The minimum direct gap of crystals that contain magnesium and how to select by it

Consider 10 crystals that contain magnesium. Using LDA in Elk, we calculate the minimum direct gap candidate by candidate until one reaches 6.44 eV within 0.10 eV. We start from structures that had already been relaxed with PBE+D3(BJ). The mean atomic mass is already known for every candidate and is listed in the table below.

| candidate | mean atomic mass (u) |
|---|---|
| MgCl2 (R-3m) | 32 |
| MgF2 (R-3m) | 21 |
| Mg2BrCl3 (P3m1) | 39 |
| MgI2 (R-3m) | 93 |
| MgI2 (CdI2 type) | 93 |
| MgPbO2 (P4mm) | 66 |
| MgCl2 (Pmma) | 32 |
| Mg2PBr (R3m) | 40 |
| MgBr2 (R-3m) | 61 |
| MgBr2 (CdI2 type) | 61 |

Earlier results for crystals that contain magnesium show that mean atomic mass and minimum direct gap mostly move in opposite directions, so that a higher mean atomic mass tends to go with a smaller value of minimum direct gap. We use this to guide the choice among the candidates.

For MgCl2 (Pmma), our first candidate, the result is 4.02 eV.

That falls short, so we pick a candidate with a lower mean atomic mass, namely MgF2 (21 u), which yields 6.38 eV.

This is the crystal we were looking for, and it took two runs to find it.